I want the biaxial strain in the (0001) plane at which TaNbAg2O6 (R3) has a band gap of 1.79 eV, to within 0.01 eV. To find it, I run PBE calculations in GPAW 26.7.0. All structures were first relaxed with PBEsol, and I used them as they were. Runs are only possible at 0, +1.2, +2.4 and +3.6 %.

Starting at 0 %, I get 1.65 eV. Starting from the extreme setting gave a value that is too low, so I move inward to +1.2 %. The result is 1.79 eV. This is within the tolerance, so the search ends here after two runs.